A target lattice parameter a among crystals of space group P4/nmm that contain fluorine

Which of 11 crystals of space group P4/nmm that contain fluorine has a lattice parameter a of 4.1557 Å, to within 0.0300 Å? We calculate the lattice parameter a with PBE in GPAW, one candidate at a time.

For each candidate the mean atomic mass is known in advance, as shown in the following table.

| candidate | mean atomic mass (u) |
|---|---|
| BaCdSbF | 97.6 |
| BaZnAsF | 74.2 |
| CaClF | 31.5 |
| CuPbOF | 76.4 |
| SrAgSeF | 73.4 |
| SnClF | 57.7 |
| Sr2FeO3F | 42.6 |
| SrCuOF | 46.5 |
| BaSrF4 | 50.2 |
| BaZnBiF | 107.7 |
| YTeF | 78.5 |

In earlier results for crystals of space group P4/nmm that contain fluorine, candidates with a higher mean atomic mass have mostly had a larger lattice parameter a, which points the search in a useful direction.

Our first choice is CuPbOF. Its lattice parameter a is 3.8143 Å. To bring the value up, we pick BaCdSbF, whose mean atomic mass of 97.6 u is higher. This yields 4.6367 Å. A straight line through the last two results puts the target at a mean atomic mass of about 85.2 u. Of the candidates left, YTeF comes nearest (78.5 u), and it gives 4.0526 Å. There is no match, then. According to both the search rule and the results in hand, the crystal we want ought to have a mean atomic mass somewhere between 78.5 u and 97.6 u. None of the untried candidates lies between those values. Of everything computed, YTeF came closest, at 4.0526 Å.